Here's the question. At what pressure does the mean nearest-neighbour distance of RuSi (P2_13) reach 2.384 Å, within 0.001 Å? We answer it with PBE calculations in VASP. The choices are 0, 1.5, 3, 4.5 and 6 GPa. Those are the only settings we can run.

The first run is at 6 GPa, and it gives 2.382 Å. So far the value is too low. We know that pressure usually brings the atoms closer together. So the next setting is 3 GPa. It gives 2.387 Å. A linear estimate from the last two runs says about 4.8 GPa. Closest available is 4.5 GPa. It gives 2.385 Å. So the answer is 4.5 GPa, with 2.385 Å. We needed three runs to get there.